The task in this entry is to find the pressure at which the band gap of ZnS (zinc blende) comes to 2.43 eV, with a tolerance of 0.02 eV. I use PBEsol in Quantum ESPRESSO. The available settings are limited to 0, 2.5, 5, 7.5 and 10 GPa. No other settings can be run.

The first run, at 0 GPa, gives 2.09 eV. I began at an extreme setting, and the value came out too low. That leaves the settings on a single side, and of these I take 2.5 GPa next. The result is 2.22 eV. The linear estimate through the last two points is 6.5 GPa. Taking the nearest available setting, 7.5 GPa, I obtain 2.44 eV. This meets the target of 2.43 eV within the tolerance, so no further run is needed.